Finding the strain along [1-100] under uniaxial stress at which ZrAl4C4 (P-3m1) reaches a target uniaxial stress

For ZrAl4C4 (P-3m1), the strain along [1-100] under uniaxial stress is sought at which the uniaxial stress equals 6.060 GPa to within 0.600 GPa. The runs use PET-MAD-S 1.6 in UPET 0.3.1. Calculations can be done at -2, -1, +1 and +2 % and at no other setting.

At −1 %, the first run gives −3.106 GPa. It is known that more stretching needs more tensile stress. With the current value too low, the search continues at +2 %, which yields 5.908 GPa. With this value the target of 6.060 GPa is met, and no further run is needed.